**Search over shear strain between [110] and [001] for a set minimum direct gap in SiC (zinc blende)**

This search looks for the shear strain between [110] and [001] giving SiC (zinc blende) a minimum direct gap of 5.672 eV, with a tolerance of 0.008 eV. Each run is a DD-PBE0 calculation in VASP. Before these calculations, all structures were relaxed with r2SCAN. Only 0, +0.75, +1.5 and +2.25 % are on offer as run settings.

A first calculation at 0 % comes out at 5.719 eV. As the opening run used the end-most setting and the result was too high, the search can only go one way from here. +0.75 % gave 5.670 eV. That is within the tolerance of the target, so the search stops here after two runs. An interpolation between the runs suggests that 5.672 eV itself would come at roughly +0.719 %.